Here is how I searched 15 crystals of three elements for a minimum direct gap of 0.673 eV, to within 0.100 eV. Each candidate was calculated separately with vdW-DF-cx in SIESTA.

Here are the candidates with their mean atomic mass, which I had beforehand:

| candidate | structure | mean atomic mass (u) |
|---|---|---|
| AlAgS2 | I-42d | 49.74 |
| KBrO3 | R3m | 33.40 |
| SrTiO3 | R-3 | 36.70 |
| ZrNCl | R-3m | 46.89 |
| H2SeO3 | P1 | 21.50 |
| MgTiO3 | R-3 | 24.03 |
| ZnGeO3 | Amm2 | 37.20 |
| Mg2TeSe | I-42d | 63.80 |
| TlBiSe2 | R-3m | 142.83 |
| CrMoO6 | Amm2 | 30.49 |
| Ca2Zn5O7 | R3m | 37.07 |
| Sn4Se3S | Pm | 92.98 |
| HfSiO4 | P2_1/c | 45.10 |
| SrMgGe | half-Heusler | 61.52 |
| MgCd4Se5 | I-4m2 | 86.88 |

For crystals of three elements, previous results suggest that a higher mean atomic mass tends to mean a smaller minimum direct gap, and I picked candidates accordingly. The first crystal I calculated was ZnGeO3, which gave 1.475 eV. That was too high. I tried SrMgGe next, with a mean atomic mass of 61.52 u, which is higher, and found 0.917 eV. The last two points, on a straight line, suggest a mean atomic mass of about 72.15 u. Among those left, Mg2TeSe is nearest with 63.80 u. It came out at 2.510 eV. This didn't follow the rule: Mg2TeSe took me further from the target. Evidently mean atomic mass doesn't decide everything, so I continued. Since the value is too high, we choose Sn4Se3S, whose mean atomic mass is higher at 92.98 u. Its result is 0.647 eV. So this is the crystal I was looking for, and I stopped after four runs.